We searched 11 crystals of space group C2 for one with a band gap of 4.470 eV (within 0.200 eV). Candidates were calculated one after another with HSE06 in VASP. We did not relax the structures again. They had been relaxed earlier with PBEsol. The mean atomic mass was already known for every candidate and is listed below.

| candidate | mean atomic mass (u) |
|---|---|
| GaAg2BTe2Se2 | 88.68 |
| Al3In4As7 | 76.05 |
| Si3CO8 | 18.69 |
| ZrTi2O6 | 31.44 |
| Cu3AgHg2Sn2Te8 | 122.37 |
| LiSbTe2 | 95.97 |
| TeSe2 | 95.18 |
| Sc2TaNbGe4O16 | 37.93 |
| Mg2Ag4SiGeTe8 | 100.10 |
| MgZnHg2Se4 | 100.84 |
| PtSn3Se2S6 | 75.13 |

We used a trend from earlier results for crystals of space group C2: those with a higher mean atomic mass mostly have a smaller band gap. The first candidate was TeSe2, and its band gap came out as 0.635 eV. The value was below the target. We moved to a lower mean atomic mass and took Sc2TaNbGe4O16 (37.93 u), which gave 4.486 eV. This was the crystal we were looking for, so the search ended after two runs.